For HgF (I4/mmm), the aim was to find the pressure at which the lattice parameter a came to 3.7227 Å, to within 0.0040 Å. This was done by calculations with PET-OMat-S+D3(BJ), using UPET 0.3.1. Only the settings 0, 0.5, 1 and 1.5 GPa were open to calculation.

The first run, at 0.5 GPa, gave 3.6954 Å. The current result was too low. As pressure usually shortens the lattice parameters, the setting was moved to 0 GPa, where the value came out at 3.7247 Å. It fell within the tolerance, so the search stopped at this point. Interpolating between the runs, exactly 3.7227 Å would have been reached at about 0.034 GPa.